Which of 10 crystals of space group P3m1 that contain sulfur has an effective hole mass of 0.350 mₑ, within 0.010 mₑ? We calculate the effective hole mass candidate by candidate with r2SCAN in VASP 6.6.1. We take the minimum direct gap of each candidate from earlier calculations and collect it in the table below.

```
candidate   minimum direct gap (eV)
Zn5CdS6                       2.133
Cd4Hg2SeS5                    0.319
Zn5Hg3SeS7                    0.634
Zn2CdS3                       1.939
Mg8TeSe3S4                    1.920
Ga2CS                         1.668
Mg3HgTe2S2                    0.989
MgBeCd2S4                     2.243
Mg3HgS4                       1.697
ZnPb3Se2S2                    1.868
```

For crystals of space group P3m1 that contain sulfur, earlier results link a larger minimum direct gap with a larger effective hole mass in most cases. The next choice relies on this.

We begin with Mg3HgS4 and find 0.518 mₑ. Since the result is too high, we go to a smaller minimum direct gap: Mg3HgTe2S2, at 0.989 eV, gives 0.296 mₑ. This is too low, so we take a crystal with a larger minimum direct gap next: Ga2CS, whose minimum direct gap is 1.668 eV. It gives 0.351 mₑ. The result lies within the tolerance. We take this crystal as the answer and end the search.